For Si2GeO6 (C222), the question is which biaxial strain in the (001) plane gives a strain normal to the plane of 1.05 %, with a tolerance of 0.30 %. The runs use LDA in VASP. Calculations are available only at -2, -1, +1 and +2 %.

The search begins at +1 %, which gives -1.28 %. So far the value is too low. It is known that a crystal that is stretched in a plane usually gets thinner across it, and this points to -2 % as the next setting. The calculation there gives 2.46 %. On a straight line through the last two runs, the target falls at roughly -0.9 %. The next run is therefore at -1 %, which gives 1.25 %. The target is reached within the tolerance, and the search finishes here.